Which of the crystals of two elements has the wanted mean nearest-neighbour distance?

Among 10 crystals of two elements, one with a mean nearest-neighbour distance of 2.68 Å, within 0.01 Å, is wanted. The calculations are done with HSE06+D3 in VASP, candidate by candidate.

Before the search begins, the mean atomic mass is known for every candidate. The table lists these values.

| candidate | structure | mean atomic mass (u) |
|---|---|---|
| SbS2 | C2/m | 62.0 |
| Ga2Te5 | C2/m | 111.1 |
| SiSe2 | CdI2 type | 62.0 |
| GaTe | R-3m | 98.7 |
| SiS2 | CdI2 type | 30.7 |
| GaSe | R-3m | 74.3 |
| CS2 | Pbcn | 25.4 |
| HgSe | Pnma | 139.8 |
| GaS | R-3m | 50.9 |
| ZrSe2 | R-3m | 83.1 |

For crystals of two elements, a higher mean atomic mass has mostly gone together with a larger mean nearest-neighbour distance in earlier results, and this helps us decide which candidate to try.

A first calculation for SiSe2 gives 2.44 Å. The value falls short of the target, so we go to a higher mean atomic mass. For ZrSe2 (mean atomic mass 83.1 u), the result is 2.68 Å. The search ends here, as this crystal matches what we were looking for.